The 14 films with (110) faces are searched for an electron affinity of 4.466 eV, within 0.100 eV, by calculating one candidate at a time with WC in SIESTA.

Earlier calculations give the following values of mean nearest-neighbour distance for the candidates:

| candidate | crystal structure | film | mean nearest-neighbour distance (Å) |
|---|---|---|---|
| BaSrTe2(110) | – | 10 Å, Sr at the surface | 3.2724 |
| TlCuSe2(110) | I-42d | 8.3 Å | 2.4505 |
| BaTe(110) | – | 10 Å, Ba at the surface | 3.3519 |
| CdS(110) | zinc blende | 16.5 Å | 2.5008 |
| Mg2Cd3O5(110) | – | 9 Å, Mg at the surface | 2.0525 |
| SnS(110) | Pnma | 3.8 Å | 2.6540 |
| LiZnP(110) | half-Heusler | 6.1 Å | 2.4343 |
| SrTe(110) | rock salt | 4.8 Å | 3.1450 |
| CdO(110) | – | 9 Å, Cd at the surface | 2.1494 |
| CdCN2(110) | I-42d | 3.4 Å | 1.4575 |
| ZnF2(110) | rutile | 13.3 Å | 1.9965 |
| SnS2(110) | I-42d | 7.8 Å | 2.3708 |
| CuInS2(110) | I-42d | 5.9 Å | 2.2995 |
| YVO4(110) | I4_1/amd | 10.1 Å | 1.8043 |

Earlier results for films with (110) faces show that a larger mean nearest-neighbour distance mostly goes with a smaller electron affinity. This guides the choice among the candidates. For SnS2(110), the first candidate, the electron affinity is 4.893 eV. The result is too high, so CdS(110) follows, with a larger mean nearest-neighbour distance of 2.5008 Å. It yields 4.411 eV. The result is within the tolerance, and this crystal is the one sought.